### Finding a crystal of a chosen formation energy among crystals that contain titanium

Target: a formation energy of -1.233 eV/atom, within 0.100 eV/atom, among 11 crystals that contain titanium. Each candidate is calculated in turn with PBE in GPAW 26.7.0. Values of volume per atom from earlier calculations are given for each candidate in the table below.

```
candidate         volume per atom (Å³)
TiTa2CrN4 (P3m1)                  12.3
HfTi2NbO8 (Pmmm)                  11.6
TiHClO (Pmm2)                     13.0
MgTiO3 (R3c)                      10.5
HfTiGe2 (Pmma)                    17.7
Ti2CN (R-3m)                       9.9
Ti3Ge3SnC (Cm)                    16.9
TiNbW2Si4 (Pmm2)                  15.3
CaTiS3 (P4mm)                     24.1
Ti2ZnSi (Pmmm)                    14.9
CaTi2PbO6 (I4mm)                  13.4
```

Previous results for crystals that contain titanium indicate that a larger volume per atom mostly comes with a higher formation energy. Candidates were chosen with this in mind.

Ti3Ge3SnC is calculated first. Its formation energy comes out as -0.106 eV/atom. Too high. Next comes TiHClO, whose volume per atom is smaller (13.0 Å³). Result: -1.269 eV/atom. This crystal matches the target, so the search is stopped. Total: two runs.